We want the thickness of a film with (110) faces that brings the ionisation energy of InP (zinc blende) to 5.249 eV. A deviation of up to 0.010 eV is accepted. The runs use PBEsol+D3(BJ), in PySCF 2.15.1. The calculations used structures already relaxed with a different method, PBEsol. Runs are only possible at 4.2, 8.3, 12.5 and 16.6 Å.

A first calculation at 4.2 Å gives 5.431 eV.

The first setting was the outermost one available. Its value was too high. So the remaining choices all lie on one side. We try 12.5 Å next and obtain 5.200 eV.

Somewhere between 4.2 Å and 12.5 Å the target is reached. The next run, at 8.3 Å, gives 5.249 eV.

That lies within the tolerance. The search is complete after three runs.